Tuning the pressure of Zr (diamond) by volume per atom

The question is which volume per atom brings the pressure of Zr (diamond) to 14.7 GPa, within 0.9 GPa. Each run uses LDA in the unnamed plane-wave code. Only the settings 21.963, 24.409, 26.626, 28.847 and 29.956 Å³ are available for runs.

A first calculation at 28.847 Å³ yields −1.5 GPa. Because a smaller volume means a higher pressure, a value that is too low points to 26.626 Å³. That setting gives 1.8 GPa. The last step went the right way but not far enough. At 24.409 Å³, further on, the result is 6.6 GPa. A straight line through the last two runs reaches the target at about 20.7 Å³. The nearest available setting, 21.963 Å³, gives 15.0 GPa. This is within tolerance of the target, 14.7 GPa, and the search ends after four runs.